# A target lattice parameter a among crystals of space group P6_3/m

The task is to find which of 10 crystals of space group P6_3/m has a lattice parameter a of 10.27 Å, within 0.09 Å. The lattice parameter a is calculated for one candidate at a time with PBE in GPAW.

Already known for every candidate is the mean atomic mass, listed here:

| candidate | mean atomic mass (u) |
|---|---|
| InMo3Te3 | 112 |
| Si3N4 | 20 |
| Ge3N4 | 39 |
| Ta3S4 | 96 |
| Sn3N4 | 59 |
| Nb3S4 | 58 |
| InMo3Se3 | 91 |
| Ta3Te4 | 150 |
| Ti3Se4 | 66 |
| TlMo3Te3 | 125 |

In crystals of space group P6_3/m, the lattice parameter a is mostly larger when the mean atomic mass is higher, as earlier results show. The search uses this trend to pick candidates.

The first run, for Si3N4, yields a lattice parameter a of 7.69 Å.

The result lies below the target. Next is TlMo3Te3, whose mean atomic mass of 125 u is higher, and the calculation gives 9.72 Å.

To raise the result, the search moves to a higher mean atomic mass, choosing Ta3Te4 (150 u). Its result is 10.82 Å.

The search ends without a match. Based on the results so far and the rule that guided the search, the wanted crystal should have a mean atomic mass between 125 u and 150 u, but none of the untried candidates falls in this range. The closest result came from TlMo3Te3, with 9.72 Å.